The question addressed here is which biaxial strain in the (001) plane brings the Fermi velocity of TiAlPt2 (P4/mmm) to 4.148 ×10⁵ m/s, to within 0.050 ×10⁵ m/s, and it is answered by a series of WC calculations with FLEUR MaX-R8.1. All calculations start from crystal structures that had been relaxed beforehand with r2SCAN. Runs are available at -3, -2, -1 and 0 % and at no other setting.

A first calculation at 0 % gives a value of 3.539 ×10⁵ m/s. With the first run placed at the outermost setting and its result below the target, every remaining candidate lies on one side. The next step is −1 %, and it gives 3.793 ×10⁵ m/s.

From a straight line through the last two points, the target should lie at about −2.4 %. The closest setting that can be used is −2 %, which yields 4.136 ×10⁵ m/s. This lies within the tolerance around the target of 4.148 ×10⁵ m/s, so the search ends here after three runs.